There are 8 single layers to choose from, and the goal is an effective hole mass of 0.33 mₑ within 0.06 mₑ. Candidates are calculated in turn with revPBE in GPAW. These runs start from structures that had already been relaxed with PBEsol.

Earlier calculations already provide the band gap of all candidates:

| candidate | band gap (eV) |
|---|---|
| Pb3ICl5 | 3.018 |
| BiSbAs2Te3Se3 | 0.677 |
| SbAs3Te3Se3 | 0.666 |
| HfSn2S6 | 1.109 |
| HfS2 | 1.160 |
| Bi3SbTe3Se3 | 0.923 |
| HfO2 | 4.957 |
| HfSe2 | 0.445 |

Earlier results for single layers show that those with a larger band gap mostly have a larger effective hole mass. That guides the choice of the next candidate.

First up is HfSe2. Its effective hole mass comes out at 0.16 mₑ. The result is below the target, so I moved to a crystal with a larger band gap, namely Bi3SbTe3Se3 at 0.923 eV. It gives 0.49 mₑ. The straight line through the two most recent results crosses the target at a band gap of about 0.691 eV. BiSbAs2Te3Se3, at 0.677 eV, is the closest candidate left and gives 0.37 mₑ. The value is acceptably close to 0.33 mₑ, which makes this crystal the answer.